Runs with r2SCAN in VASP determine at which pressure the volume per atom of K3Sb (P6_3/mmc) comes to 35.3 Å³, within 0.4 Å³. Runs are possible only at the following settings: 0, 1, 2 and 4 GPa.

A first run at 0 GPa yields 43.0 Å³. So far the result is too high, and because pressure lowers the volume per atom, the search moves to 1 GPa: 40.3 Å³. A linear estimate through the last two results gives about 2.9 GPa. Nearest available is 2 GPa: 38.3 Å³. By a straight line through the last two runs, the target lies near 3.5 GPa. At 4 GPa, the nearest available setting, the result is 35.3 Å³. The result is within the tolerance, and the search stops.